## Thickness of a film with (001) faces as a handle on the surface energy of CoNi2Si6 (Immm)

At which thickness of a film with (001) faces does the surface energy of CoNi2Si6 (Immm) reach 1.530 J/m², to within 0.008 J/m²? We answer this with PBE calculations in SIESTA. Runs are possible only at the following settings: 5.7, 11.4, 17.1 and 22.9 Å.

At 11.4 Å, the first result is 1.371 J/m². This is too low, and one run does not tell us which way to go. A second run at 22.9 Å gives 1.363 J/m². This step went in the wrong direction, so the next run is at 5.7 Å, on the other side. The result is 1.528 J/m². That is within the tolerance, which ends the search after three runs.

All of the runs mentioned so far are collected below in the order they were made.

\begin{tabular}{lr}
\hline
thickness (Å) & surface energy (J/m²) \\
\hline
11.4 & 1.371 \\
22.9 & 1.363 \\
5.7 & 1.528 \\
\hline
\end{tabular}